One candidate at a time, r2SCAN calculations in VASP are used to find which of 8 crystals that contain selenium reaches a minimum direct gap of 1.221 eV, to within 0.050 eV.

The candidates are listed with their known mean atomic masses:

| candidate | structure | mean atomic mass (u) |
|---|---|---|
| Sc2PbB2Se7 | R32 | 72.63 |
| Mg4As2Se | P-6m2 | 46.58 |
| Cd2SeS | P-4m2 | 83.96 |
| Cd4TeSe2S | P-42m | 95.91 |
| La2HfSe2N2 | P-6m2 | 91.75 |
| Cd5Se4S | Imm2 | 91.00 |
| Mg5Se2S3 | Cm | 37.56 |
| Cd4Te2SeS | Cm | 101.98 |

In earlier results for crystals that contain selenium, the minimum direct gap is mostly smaller where the mean atomic mass is higher. This was taken as a guide for the search among crystals that contain selenium.

The first candidate is Mg5Se2S3. Its minimum direct gap comes out as 3.596 eV. This is too high, so a crystal with a higher mean atomic mass is taken next: La2HfSe2N2, with 91.75 u. It gives 0.270 eV. By the linear estimate, the mean atomic mass should be about 76.26 u. Nearest among the remaining crystals: Sc2PbB2Se7, 72.63 u, giving 2.200 eV. A straight line through the last two results puts the target at a mean atomic mass of about 82.33 u. Of those left, Cd2SeS comes nearest (83.96 u) and gives 1.215 eV. The crystal sought is therefore this one. No further candidates were examined.